Here the task was to find, among 12 crystals that contain mercury, a crystal with a longitudinal speed of sound of 3.82 km/s (tolerance 0.04 km/s). We worked through them one by one with PBE calculations in CP2K. What we knew going in was the mean atomic mass of each candidate, shown below.

```
candidate           mean atomic mass (u)
CdHgTeS (P3m1)                       118
HfCu2HgS4 (I-42m)                     79
TaHg3 (Cu3Au type)                   196
HgPd3 (Cu3Au type)                   130
ZnCdHgTe3 (P3m1)                     127
ZnCdHgS3 (P3m1)                       79
Ti3Hg (Cu3Au type)                    86
CdHg2Te3 (P3m1)                      149
ZrHg3 (Cu3Au type)                   173
Cd2HgTe2S (P3m1)                     119
CdHg2Te2Se (P3m1)                    141
Hg4TeSeS2 (P3m1)                     134
```

We relied on a trend from earlier results for crystals that contain mercury: a higher mean atomic mass mostly came with a lower longitudinal speed of sound.

1. The first candidate was CdHgTeS, and its longitudinal speed of sound came out as 3.00 km/s.
2. It was too low, so we went for a crystal with a lower mean atomic mass. That was HfCu2HgS4, at 79 u, and it came out at 3.81 km/s.

So this was the crystal we had been looking for.